Finding the strain along [0001] under uniaxial stress at which Ta2NbCo8Mo (P3m1) reaches a target uniaxial stress

Calculations with PBE in GPAW were used to determine the strain along [0001] under uniaxial stress at which Ta2NbCo8Mo (P3m1) attains a uniaxial stress of 2.40 GPa, within 0.50 GPa. Only the settings -1.6, -0.8, +0.8 and +1.6 % are accessible in the present set of runs.

A first calculation at -0.8 % results in -2.53 GPa.

At this stage the result was too low. It is known that more stretching needs more tensile stress, so +0.8 % was chosen next, giving 2.41 GPa.

This lies within the tolerance, and the search for 2.40 GPa ended after two runs.